The task is to find the pressure at which TiNiGe (half-Heusler) has a lattice parameter a of 5.429 Å, within 0.006 Å. I use LDA in GPAW for the calculations. You can choose among 0, 3, 6 and 12 GPa, since these are the settings at which runs can be done.

The first calculation is at 0 GPa. It gives 5.538 Å. The value so far is too high. Since pressure usually shortens the lattice parameters, I know which side to search on, and I try 3 GPa next. It gives 5.507 Å. According to a linear estimate from the last two runs, about 10.5 GPa should hit the target. The nearest available choice is 12 GPa. It yields 5.428 Å. Close enough: the search finishes here, after three runs in total.